The pressure is sought at which ScGaS3 (P3m1) has a lattice parameter c of 8.702 Å, with a tolerance of 0.010 Å. Calculations with MACE-MPA-0+D3(BJ) in MACE 0.3.16 decide the question. The set of permitted settings is restricted to 0, 0.5, 1 and 1.5 GPa.

Run 1: at 0 GPa, result 8.791 Å. Present result: too high. Relevant relation: pressure usually shortens the lattice parameters. Next setting: 1 GPa. Result at 1 GPa: 8.683 Å.

With the target enclosed between the values at 0 GPa and 1 GPa, the next setting is 0.5 GPa, which lies between them. It yields 8.735 Å. None of the available settings gives a result within the tolerance of the target value. The results for 0.5 GPa and 1 GPa, which are neighbours, enclose 8.702 Å. The closer one belongs to 1 GPa and amounts to 8.683 Å. Linear interpolation places the target at about 0.82 GPa.